A survey of films with (0001) faces for a prescribed surface energy

Which of 10 films with (0001) faces has a surface energy of 2.34 J/m², to within 0.08 J/m²? To answer this, the surface energy is calculated with PBEsol in VASP for one candidate at a time. The candidates, together with their mean nearest-neighbour distances from earlier calculations, are listed below.

```
candidate      crystal structure    film  mean nearest-neighbour distance (Å)
Rh(0001)                     hcp   4.4 Å                                 2.60
Li(0001)                    R-3m  22.3 Å                                 3.01
Mo2As2O(0001)               R-3m   6.3 Å                                 2.09
Si3N4(0001)               P6_3/m   7.3 Å                                 1.68
LiZn3(0001)             P6_3/mmc   8.6 Å                                 2.67
AlRh3(0001)             P6_3/mmc   6.5 Å                                 2.61
Te(0001)                  P3_121   6.0 Å                                 3.03
Na3P(0001)              P6_3/mmc  17.5 Å                                 2.87
NbSi2(0001)               P6_222   4.4 Å                                 2.54
AlCoO3(0001)                 R-3   4.3 Å                                 1.76
```

Previous results for films with (0001) faces indicate that the surface energy is mostly lower where the mean nearest-neighbour distance is larger. This relation informs the selection. The search begins with AlRh3(0001), whose surface energy is calculated to be 2.15 J/m². To raise the result, the search moves to a smaller mean nearest-neighbour distance, selecting Rh(0001) (2.60 Å). The value obtained is 2.35 J/m². This identifies the crystal sought, and the search concludes after two runs.